One at a time, 11 films with (001) faces are calculated with PBE in GPAW until one has an electron affinity of 3.717 eV, within 0.100 eV. Earlier calculations give the band gap of each candidate:

\begin{tabular}{lrrr}
\hline
candidate & crystal structure & film & band gap (eV) \\
\hline
GaAs(001) & Pa-3 & 10.6 Å & 0.6 \\
ZrHfO4(001) & P2\_1 & 15.8 Å & 2.9 \\
SiGe(001) & Pmma & 16.8 Å, H-capped & 0.8 \\
ZrTiO4(001) & P2/c & 7.7 Å & 2.5 \\
SnF2(001) & P4\_12\_12 & 10.6 Å & 3.2 \\
HfTiO4(001) & P2\_1/c & 10.4 Å & 2.5 \\
Cs2KI3(001) & – & 11 Å, Cs at the surface & 3.8 \\
Ba2HfO4(001) & I4/mmm & 13.6 Å & 2.7 \\
RbI(001) & – & 8 Å, Rb at the surface & 3.8 \\
KSbS2(001) & C2/c & 11.9 Å & 1.5 \\
BaSe(001) & rock salt & 10.0 Å & 2.0 \\
\hline
\end{tabular}

For films with (001) faces, earlier results link a larger band gap to lower values of electron affinity in most cases, which guides the choice of candidate.

Calculated first, GaAs(001) gives 4.230 eV. The value is too high, so SiGe(001) is tried next for its larger band gap of 0.8 eV. It gives 3.796 eV. That meets the target of 3.717 eV, and the search stops after two runs.